**Setting the share of P replaced by C to reach a wanted lattice parameter c for WP2 (Cmc2_1)**

In this exercise we ask at which share of P replaced by C the lattice parameter c of WP2 (Cmc2_1) reaches 4.957 Å, within 0.004 Å. We answer it with PET-OMat-S calculations in UPET. For this exercise, a calculation can be done at 0, 4.17, 6.25 and 12.5 %, but not in between or beyond these values.

As a starting point we take 12.5 %, which gives 4.897 Å.

We began at one end of the range and got a value below the target. The search can only continue in one direction now. Trying 6.25 % gives 4.949 Å.

Since the last change went the right way but not far enough, the next setting is 4.17 %. It gives 4.967 Å.

Neither 4.17 % nor 6.25 % gives a result within the tolerance, although the target of 4.957 Å lies between them and they are neighbouring settings. The nearer one is 6.25 %, at 4.949 Å. If we join the two results with a straight line, the target is reached at about 5.3 %.